Worked exercise: finding the biaxial strain in the (001) plane that gives Rb2InAgCl6 (Fm-3m) a chosen volume per atom

The volume per atom of Rb2InAgCl6 (Fm-3m) depends on the biaxial strain in the (001) plane. We look for the biaxial strain in the (001) plane at which it equals 27.021 Å³, within 0.020 Å³. All runs use PBEsol in VASP. Only the settings -1.5, -1, -0.5 and 0 % are available for the calculations.

Start with a run at 0 %. This gives 27.351 Å³.

Physics helps here: stretching a crystal usually gives it more volume. The current value is too high. So we move to −1 %. Its result is 27.035 Å³.

The value matches the target within the tolerance. The search is complete after two runs.